Here the candidates are 11 crystals of space group I-4m2 that contain arsenic, and the target is an elastic constant C33 of 59.7 GPa within 2.0 GPa. We compute it with PBE in VASP 6.6.1 for one crystal at a time. Before starting, it helps to collect what earlier calculations tell us about the formation energy of each candidate:

| candidate | formation energy (eV/atom) |
|---|---|
| Al3As2P | -0.5279 |
| Ga3As2P | -0.3626 |
| Ga3AsP2 | -0.3877 |
| RbMg2AsS | -0.7928 |
| Ga3SbAs2 | -0.2580 |
| Ga3BiAs2 | -0.1743 |
| Al2Ga3Sb2As3 | -0.2693 |
| In3As2P | -0.2321 |
| AlGa2As3 | -0.3932 |
| Al5As2P3 | -0.5654 |
| In5Sb3As2 | -0.1456 |

What we know from crystals of space group I-4m2 that contain arsenic is that a higher formation energy tends to come with a lower elastic constant C33. The choice of candidates follows from this.

The first candidate is Ga3As2P, and its elastic constant C33 comes out as 107.1 GPa. The value exceeds the target, so In5Sb3As2, with a higher formation energy of -0.1456 eV/atom, comes next and gives 58.9 GPa. We have found the crystal we were looking for, after two runs.